Which of 13 crystals of space group P4/mmm has a formation energy of -2.07 eV/atom, give or take 0.08 eV/atom? To answer this, we calculate the formation energy of one candidate after another, using PBE in VASP.

To guide the choice, the table below lists the mean atomic mass of each candidate, which is already known.

```
candidate  mean atomic mass (u)
Fe6Ni5Pt                  68.63
RbHg4As3                 139.07
MnFe2Pt9                 160.20
MnNi5Ir6                 125.14
TaCo2Rh                  100.43
MnFeCo2                   57.16
Zn2CuAg                   75.54
NaCuBr2                   61.59
SrCaMn2O6                 33.36
CaMnGa3                   60.84
CsLaP2O7                  40.52
YAlBi2O6                  62.98
NaHg2SI                  116.63
```

The choice of candidates is guided by earlier results for crystals of space group P4/mmm, in which a higher mean atomic mass mostly comes with a higher formation energy.

The first candidate is RbHg4As3, and the calculation gives -0.01 eV/atom.

The result lies above the target. Following the rule of thumb, we pick a crystal whose mean atomic mass is lower, namely CsLaP2O7 (40.52 u), and obtain -2.08 eV/atom.

With this result the search is over, because this crystal is the one being sought.